Screening of crystals of space group C2/m by formation energy

Target: formation energy of −0.4659 eV/atom, within 0.0800 eV/atom, among 12 crystals of space group C2/m. Method PBEsol, program VASP 6.6.1, one candidate per run.

From earlier calculations, the mean nearest-neighbour distance is available for every candidate. These values are tabulated below.

| candidate | mean nearest-neighbour distance (Å) |
|---|---|
| NaTlSb2S4 | 2.6984 |
| ZrMnAu | 2.7044 |
| Zr2HfSn3N8 | 2.1182 |
| Ge3Bi2Te3Se3 | 2.8259 |
| NbZn2AsO7 | 1.8175 |
| Li2CoNiO4 | 1.9360 |
| NbCoO4 | 1.8433 |
| GaBiTe3 | 2.8709 |
| LiZr2SbO6 | 2.0062 |
| Ge3SnO8 | 1.9069 |
| TaV2WC4 | 2.0903 |
| Co6Pd | 2.4154 |

Earlier results for crystals of space group C2/m show that those with a larger mean nearest-neighbour distance mostly have a higher formation energy. This trend, which holds for crystals of space group C2/m, was used to guide the choice.

For LiZr2SbO6, taken first, the formation energy is found to be −2.6361 eV/atom. The value falls short of the target. A larger mean nearest-neighbour distance is chosen, that of GaBiTe3 (2.8709 Å), giving −0.0104 eV/atom. Linear estimate: mean nearest-neighbour distance about 2.7209 Å. The closest remaining candidate is ZrMnAu, at 2.7044 Å. Result: −0.1328 eV/atom. This is too high, so a crystal with a smaller mean nearest-neighbour distance is taken next: NaTlSb2S4, with 2.6984 Å. It gives −0.5143 eV/atom. This matches the target within the tolerance, and the search ends with this crystal.